Effective hole mass across crystals that contain sodium

This entry looks for an effective hole mass of 0.44 mₑ, to within 0.04 mₑ, among 10 crystals that contain sodium, calculating one candidate at a time with PBEsol in VASP 6.6.1.

Band gaps for each candidate, from earlier calculations:

| candidate | structure | band gap (eV) |
|---|---|---|
| NaZnBO3 | C2/c | 2.971 |
| Na4SrSe2I2 | P4/mmm | 2.081 |
| Na6AgAuO2 | Fm-3m | 0.677 |
| CsNa2CuTe2 | P4mm | 0.498 |
| NaLiS2 | P-3m1 | 1.127 |
| Cs2NaBiF6 | P4/mmm | 3.224 |
| NaBO2 | P2_1/c | 4.248 |
| NaZnHBr2 | Pmmm | 1.510 |
| Na3PSe4 | P-42_1c | 0.968 |
| Na6I5Cl | C2/m | 3.478 |

Previous data on crystals that contain sodium link a larger band gap to a larger effective hole mass in most cases, and that steers which candidate comes next.

1. For NaZnHBr2, the first candidate, the calculated effective hole mass is 0.79 mₑ.
2. The result lies above the target, so the search moves to a smaller band gap. Na3PSe4, at 0.968 eV, gives 0.73 mₑ.
3. Above target, so the next pick is CsNa2CuTe2, whose band gap, 0.498 eV, is smaller. Result: 0.44 mₑ.

Close enough to 0.44 mₑ. This crystal is the one, found after three runs.